This entry searches 11 films with (010) faces that contain germanium for one with a work function of 4.392 eV, allowing 0.050 eV. I calculate candidates in turn with PBEsol, using VASP 6.6.1. Earlier calculations provide the mean nearest-neighbour distance for all candidates, listed here.

```
candidate        crystal structure    film  mean nearest-neighbour distance (Å)
Ni2SiGe(010)                P2_1/m   6.8 Å                                 2.27
SiGeSn2(010)                  Fmm2   7.9 Å                                 2.59
NiRuSiGe(010)               Pmn2_1   5.5 Å                                 2.36
Ti2Ni2SiGe(010)             P2_1/m   5.5 Å                                 2.38
TiTaGe2(010)                  Amm2   9.0 Å                                 2.63
PdPtSiGe(010)               Pmc2_1  18.3 Å                                 2.44
W3Si4Ge2(010)                 Fmm2   6.9 Å                                 2.54
Ti2SiGe(010)                  Cmmm   6.5 Å                                 2.61
Si3GeC2(010)                    Cc   5.1 Å                                 1.94
Cu2GeSe3(010)                   Cc   5.9 Å                                 2.38
NiGe(010)                     Pnma   3.5 Å                                 2.36
```

For films with (010) faces that contain germanium, earlier results suggest that a larger mean nearest-neighbour distance mostly goes with a smaller work function, and the choice of candidates follows this.

1. I start with Ti2SiGe(010), which gives 3.682 eV.
2. The result is below the target. I turn to a crystal with a smaller mean nearest-neighbour distance, NiGe(010) (2.36 Å), which gives 4.914 eV.
3. A straight line through the last two results puts the target at a mean nearest-neighbour distance of about 2.47 Å. Of those left, PdPtSiGe(010) comes nearest (2.44 Å). It gives 4.345 eV.

With this, the crystal that meets the target of 4.392 eV is found, and the search ends.